**Finding the biaxial strain in the (10-10) plane that gives Si5GeC6 (P31m) the wanted volume per atom**

I want to know at which biaxial strain in the (10-10) plane the volume per atom of Si5GeC6 (P31m) comes to 10.678 Å³, within 0.010 Å³. To find out, I run PET-OMat-S calculations in UPET 0.3.1. I can only run the calculation at the following settings: -0.5, 0, +0.5 and +1 %.

I start with a run at 0 % and obtain 10.767 Å³. My result is too high at this point. Since stretching a crystal usually gives it more volume, the next setting should be -0.5 %. It gives 10.677 Å³. That meets the tolerance, and the search is complete.